Finding the pressure that gives Si13Ge (Cm) the wanted lattice parameter b

The target is a lattice parameter b of 3.8732 Å for Si13Ge (Cm), within 0.0010 Å. I varied the pressure and calculated each setting with PET-OMat-S in UPET. The runs are limited to 0, 0.5, 1 and 1.5 GPa.

Starting at 0 GPa, I got 3.8812 Å. Right now the value is too high. Since pressure usually shortens the lattice parameters, I moved to 0.5 GPa. The value there is 3.8737 Å. This one is within the tolerance. The search is finished.